# Cr2FeSe4 (C2/m) and the biaxial strain in the (010) plane needed for a target volume per atom

To find where the volume per atom of Cr2FeSe4 (C2/m) comes to 14.93 Å³, within 0.05 Å³, we vary the biaxial strain in the (010) plane and calculate each setting with LDA in VASP. We can compute the crystal only at -3, -1.5, 0, +1.5 and +3 %.

We start at +1.5 % and obtain 15.17 Å³. So far the result is too high, and physics points the way: stretching a crystal usually gives it more volume. The search therefore tries −1.5 % and obtains 14.69 Å³. A linear estimate places the target around 0.0 %. We take the nearest setting, 0 %, and obtain 14.93 Å³. This one is within the tolerance, and the search finishes.